Here is how I searched the 8 point defects in crystals that contain sulfur for one with a change in volume per atom of 1.9 %, to within 0.1 %. Each change in volume per atom was calculated separately with PBE+D3(BJ) in the unnamed code.

The following table gives the distance to the site's neighbours of all the candidates, as found in earlier calculations.

```
candidate   crystal structure                      defect  mean distance to neighbours (Å)
Mo4TeSe4S3                 Pm   P-doped, cell of 24 atoms                           2.4169
Ga2In2Se3S               P3m1  Ge-doped, cell of 32 atoms                           2.6036
TaS3                   P2_1/m   P-doped, cell of 48 atoms                           2.4763
WMo3Se3S5                  Pm   V-doped, cell of 24 atoms                           2.3769
NbWSeS3                  P3m1                      25% As                           2.5631
Bi2Sb2Te5S                 Pm  Cl-doped, cell of 40 atoms                           2.9939
PtSeS                    C2/m                    12.5% Sb                           2.6521
NbMoSe2S2               P-6m2                    5.56% Bi                           2.8531
```

Among point defects in crystals that contain sulfur, a larger distance to the site's neighbours has mostly gone with a larger change in volume per atom in earlier results, which helped decide which candidate to try.

1. The first candidate was PtSeS with 12.5% Sb, with a change in volume per atom of 3.6 %.
2. Being too high, the result pointed to a crystal with a smaller distance to the site's neighbours. That was P-doped Mo4TeSe4S3, at 2.4169 Å, with a result of -1.6 %.
3. A straight line through the last two results puts the target at a distance to the site's neighbours of about 2.5752 Å. Of the crystals left, NbWSeS3 with 25% As comes nearest, at 2.5631 Å, and it gave -0.6 %.
4. Being too low, the result pointed to a crystal with a larger distance to the site's neighbours. That was Ge-doped Ga2In2Se3S, at 2.6036 Å, with a result of 0.6 %.

No match turned up. Based on the rule behind the search and on what we have so far, the distance to the site's neighbours of the crystal we are after ought to lie between 2.6036 Å and 2.6521 Å. The untried candidates all fall outside that range, so the search stops here, with Ge-doped Ga2In2Se3S at 0.6 % as the closest result.